Task: find which of 13 crystals of space group P2_1/c has a density of 10.2 g/cm³, within 0.2 g/cm³. The density is calculated for one candidate at a time, with MACE-MPA-0 in MACE.

Known mean atomic mass for all candidates:

| candidate | mean atomic mass (u) |
|---|---|
| SnSiO4 | 35.1 |
| Sn2As2O7 | 45.4 |
| Li2SO4 | 15.7 |
| ScAl2GaO6 | 26.5 |
| Sn2Sb2O7 | 53.9 |
| NbNO | 41.0 |
| HfVO4 | 48.9 |
| PdBi | 157.7 |
| TaSN | 75.7 |
| Ni2SiGe | 54.5 |
| LuScAl2O6 | 37.0 |
| TaSeN | 91.3 |
| Y2ZrCdO6 | 47.7 |

Earlier results on crystals of space group P2_1/c are used here. In that group, the density is mostly higher where the mean atomic mass is higher. The first run is on NbNO. It gives 6.1 g/cm³. Too low, so we look for a higher mean atomic mass. TaSeN has 91.3 u. It gives 10.2 g/cm³. This crystal fits the target 10.2 g/cm³. The search ends here, after two runs.